I used PBE in Quantum ESPRESSO 7.5 to find which of 12 crystals of two elements reaches a maximum atomic spin moment of 0.6 μB. The tolerance was 0.1 μB, and each run covered one candidate. Earlier calculations give the density of states near the Fermi level of each candidate. Here they are:

| candidate | DOS within 0.2 eV of the Fermi level (states/eV per atom) |
|---|---|
| CoCu (P4/nmm) | 0.86 |
| Fe3C2 (I4/mmm) | 0.96 |
| CoCu (WC type) | 1.00 |
| CrNi3 (R-3m) | 1.52 |
| MnSb4 (C2/m) | 0.55 |
| Ni3Au (Fm-3m) | 1.45 |
| TiIn (CsCl type) | 1.46 |
| Ni5Au3 (I4/mmm) | 1.53 |
| Fe3Co5 (Pmm2) | 0.90 |
| Fe4Pd (R-3m) | 0.89 |
| FeGe (C2/m) | 0.67 |
| Ni3Pt2 (I4/mmm) | 1.61 |

For crystals of two elements, earlier results link the two properties in opposite directions. Those with a higher density of states near the Fermi level mostly have a smaller maximum atomic spin moment. I picked candidates on that basis.

1. MnSb4 came first. Its maximum atomic spin moment is 2.8 μB.
2. The value is too high. Next came Ni3Au, with a higher density of states near the Fermi level of 1.45 states/eV per atom. That gives 0.6 μB.

So this is the crystal that meets 0.6 μB.